Here 14 crystals that contain magnesium are checked one at a time for an elastic constant C11 of 270.9 GPa, to within 8.0 GPa, using SevenNet-l3i5 in SevenNet 0.13.0.

From earlier calculations, we already know the formation energy of every candidate. The table lists them.

| candidate | structure | formation energy (eV/atom) |
|---|---|---|
| MgZrZnRu | F-43m | -0.2641 |
| MgCd2Hg3Se6 | P3m1 | -0.5133 |
| Mg4ZnO5 | R-3m | -2.4198 |
| MgZn2SiO5 | P4/nmm | -2.1023 |
| Mg2GeO4 | I-42d | -2.2967 |
| MgHg4Te4Se | I-4 | -0.3145 |
| MgZn4Se5 | R3m | -0.8166 |
| Mg2ZrHfO6 | P4/mmm | -2.5162 |
| Mg4Ga2O7 | P6_3/mmc | -2.3080 |
| Mg2SnPBr3 | P4/mmm | -0.9050 |
| MgBeSi2As4 | I-4 | -0.2328 |
| Mg6Si2B | P-62m | 0.0663 |
| MgZn4O5 | R-3m | -1.5798 |
| Mg3ZnSe4 | Pm-3m | -1.0126 |

Among crystals that contain magnesium, a higher formation energy has mostly gone with a lower elastic constant C11 in earlier results. That guides the choice here.

1. The search opens with MgBeSi2As4, whose elastic constant C11 is 85.2 GPa.
2. That is below the target. A crystal with a lower formation energy should help, so Mg4ZnO5 (-2.4198 eV/atom) is next, giving 276.8 GPa.

That matches 270.9 GPa within the tolerance, so this is our crystal.